A target band gap among crystals that contain sodium

We have 12 crystals that contain sodium and want the one whose band gap is 2.2 eV, give or take 0.3 eV. Using MS2 in VASP 6.6.1, we compute the band gap candidate by candidate. The geometries come from an earlier relaxation with r2SCAN. Each candidate's mean atomic mass is known in advance, and the table lists it.

| candidate | structure | mean atomic mass (u) |
|---|---|---|
| NaSc2AgTeSe3 | Pmmm | 73.2 |
| RbNaBeF4 | P6_3 | 27.6 |
| Ba3NaN | P6_3/mmc | 89.8 |
| NaLaHf2O6 | P4/mmm | 61.5 |
| NaSb | zinc blende | 72.4 |
| K3NaTe2O6 | P-3 | 41.0 |
| KNaBeF4 | P6_3 | 21.0 |
| NaSc2AgTe4 | P4/mmm | 91.4 |
| Na5Cd2As3 | I4/mmm | 56.5 |
| NaLaZr2O6 | P4/mmm | 44.0 |
| NaLaHfSnO6 | I-4 | 55.5 |
| NaMoO3F | P2_1/m | 31.0 |

Earlier results give a guide for crystals that contain sodium: when the mean atomic mass is higher, the band gap is mostly smaller. The first candidate, KNaBeF4, comes out at 6.7 eV. Above the target, so we choose NaLaHf2O6, whose mean atomic mass of 61.5 u is higher, and obtain 3.8 eV. A linear estimate from the last two results points to a mean atomic mass of roughly 83.8 u. The closest remaining candidate is Ba3NaN, at 89.8 u, which gives 0.0 eV. By a linear estimate, the target should sit at a mean atomic mass near 73.4 u. So we try NaSc2AgTeSe3, whose mean atomic mass of 73.2 u is closest, and obtain 0.0 eV. Since the result is below the target, we pick NaSb, with a lower mean atomic mass of 72.4 u. Result: 0.0 eV. Let's close this search. Our rule and the runs so far tell us the right crystal should sit between 61.5 u and 72.4 u in mean atomic mass. There is no remaining candidate in that interval. Of everything we computed, NaLaHf2O6 came closest, with 3.8 eV.